Here we look for the share of In replaced by Al at which the volume per atom of In6As5P (Cm) equals 24.7 Å³, within 0.3 Å³, based on PBE calculations in Quantum ESPRESSO. Runs are available only at the following settings: 0, 33.3, 66.7, 83.3 and 100 %.

Starting at 83.3 %, the calculation gives 24.0 Å³. Since the result lies below the target and one run says nothing about the trend, a second run is made at 33.3 %. It yields 26.8 Å³. Drawing a straight line through the last two results puts the target near 71 %. The closest setting on offer is 66.7 %, and it gives 24.8 Å³. This result is close enough to the target of 24.7 Å³, and the search stops after three runs.